We are looking for a crystal among 8 crystals of space group P4/mmm whose longitudinal speed of sound is 5.594 km/s to within 0.070 km/s. The longitudinal speed of sound is calculated for one candidate after another, using PBEsol in VASP 6.6.1. We begin with what earlier calculations tell us: the mean nearest-neighbour distance of every candidate, shown in the table below.

```
candidate   mean nearest-neighbour distance (Å)
TaNbW2                                   2.7776
TaCo2Rh                                  2.5982
Cs2ScAgCl6                               2.6862
HfTaB2                                   2.3310
Al2RhMo                                  2.6354
TaNbSi2                                  2.5491
Co2RuMo                                  2.5634
La2AsP                                   3.0220
```

Among crystals of space group P4/mmm, earlier results show that the longitudinal speed of sound is mostly lower when the mean nearest-neighbour distance is larger. This guided which candidate we tried.

The first candidate is Cs2ScAgCl6, and its longitudinal speed of sound comes out as 3.312 km/s. We need to bring the value up, so the next crystal should have a smaller mean nearest-neighbour distance. We pick HfTaB2 (2.3310 Å) and get 5.710 km/s. This is too high, so we next take a crystal with a larger mean nearest-neighbour distance: TaNbSi2, whose mean nearest-neighbour distance is 2.5491 Å. It gives 5.552 km/s. That matches the target of 5.594 km/s, and so this crystal is the one sought. The search took three runs in total.